What biaxial strain in the (001) plane gives Al2SbAs (P-4m2) the band gap we are after

To find the biaxial strain in the (001) plane at which Al2SbAs (P-4m2) has a band gap of 0.829 eV (within 0.004 eV), I did a series of BLYP runs with Quantum ESPRESSO. For the geometries, I used structures that had been relaxed with PBE beforehand. Bear in mind that the only settings available for runs are -2, -1, 0, +1 and +2 %.

At -1 %, the starting point, the result was 0.839 eV.

That is above the target. To see which way the value moves, a second run was needed, and at +1 % it gave 0.815 eV.

Drawing a straight line through the last two results gives about -0.2 % for the target. The closest setting I could use was 0 %, and there the result was 0.828 eV.

That falls within the tolerance, so no further runs were needed.